# Searching among crystals that contain tellurium for a chosen mean nearest-neighbour distance

We look for a crystal with a mean nearest-neighbour distance of 2.4909 Å, within 0.0100 Å, among 9 crystals that contain tellurium. Each candidate is calculated separately with OFR2, using VASP 6.6.1.

For all candidates, the mean atomic mass is known in advance, as shown below.

```
candidate            mean atomic mass (u)
Cu2HgSiTe4 (I-42m)                 108.27
ZrTe (WC type)                     109.41
TeO3 (R-3c)                         43.90
Cd4Te3Se (Cm)                      113.93
Cd4TeSe3 (P-43m)                   101.77
PdPtTe4 (P-3m1)                    135.32
BeCu2GeTe4 (I-4)                    89.89
MgCdTeS (Cm)                        74.09
Mg2Zn2CdTe5 (I-4m2)                 92.98
```

In earlier results for crystals that contain tellurium, candidates with a higher mean atomic mass have mostly had a larger mean nearest-neighbour distance. This is used here to narrow the choice. Starting with Cd4Te3Se, we obtain 2.7274 Å. The value is above the target. The next candidate therefore has a lower mean atomic mass: BeCu2GeTe4, at 89.89 u, gives 2.4888 Å. Its result matches the target of 2.4909 Å within the tolerance, so the search stops after two runs with this crystal.